Suppose we need a formation energy of -1.54 eV/atom, within 0.05 eV/atom, and have 8 crystals of space group Cmcm to choose from. Using r2SCAN in VASP, we calculate the formation energy of one candidate after another. This table lists the known mean atomic mass of each candidate.

```
candidate	mean atomic mass (u)
CrHO2	21
Sc3AlGaN5	30
TiGe2	64
Ti2AlO5	25
Al2Ru	52
BaBi2	185
Ag2SiO3	49
ZrPt	143
```

Earlier results for crystals of space group Cmcm show that those with a higher mean atomic mass mostly have a higher formation energy. We use this to guide the choice.

The first candidate is CrHO2, with a formation energy of -1.90 eV/atom. Since the value is too low, the next candidate has a higher mean atomic mass: Ag2SiO3 with 49 u, giving -1.57 eV/atom. This crystal meets the target within the tolerance, and the search ends after two runs.